Out of 9 crystals that contain niobium, one with an effective electron mass of 1.019 mₑ is wanted, within 0.050 mₑ. The effective electron mass of each candidate is calculated separately, with PBEsol in CP2K.

From earlier calculations, the band gap is already known for each candidate. The values are as follows.

| candidate | band gap (eV) |
|---|---|
| Ba2Nb2O7 (Cmc2_1) | 2.634 |
| Ca2Nb2O7 (Cmc2_1) | 2.905 |
| Li2TaNbO6 (C2/c) | 3.796 |
| Ba3SrTaNbS9 (P3m1) | 0.369 |
| LuScNb2O8 (P2) | 3.461 |
| NbPO5 (P4/nmm) | 3.141 |
| Li2TaNbSe6 (R3) | 0.445 |
| K2NbSbO6 (P4/mmm) | 0.360 |
| Sr2Nb2O7 (Cmc2_1) | 2.662 |

For crystals that contain niobium, earlier results indicate that the effective electron mass is mostly larger where the band gap is larger. The choice of candidates follows this trend. A first calculation for NbPO5 gives an effective electron mass of 1.545 mₑ. Since the value is too high, the next choice is Sr2Nb2O7, with a smaller band gap of 2.662 eV. The result is 1.031 mₑ. With this result, the search for a crystal near 1.019 mₑ is complete.